We searched for the biaxial strain in the (110) plane at which IrRuO4 (P-42_1m) had a density of 9.693 g/cm³, allowing a deviation of 0.040 g/cm³. All runs used PBEsol in VASP. We could only run calculations at -3, -1.5, 0, +1.5 and +3 %, so we limited the search to these settings.

We began with a run at 0 %, which gave 9.468 g/cm³. We were too low at this stage. Since stretching a crystal usually lowers its density, we moved to -1.5 %, on the side that should correct this. That run gave 9.681 g/cm³. This was within the tolerance, so the search stopped here.